The search described below seeks the pressure at which HfN (rock salt) has a Fermi velocity of 10.784 ×10⁵ m/s, within 0.007 ×10⁵ m/s, with every run done with PBE+SOC in FLEUR MaX-R8.1. The calculations start from structures that had already been relaxed with PBEsol. Runs are available at 0, 1.5, 3 and 4.5 GPa and at no other settings, which means the setting in question can only be one of these.

Starting at 0 GPa, the calculation gives 10.738 ×10⁵ m/s. With the first run placed at an extreme setting and its result too low, the remaining choices all lay on one side of it. The search therefore continued with 3 GPa, and the result there was 10.837 ×10⁵ m/s. A linear estimate from the last two results places the target near 1.4 GPa. The closest setting available is 1.5 GPa, where the value is 10.788 ×10⁵ m/s. The result is within the tolerance of the target, which concludes the search.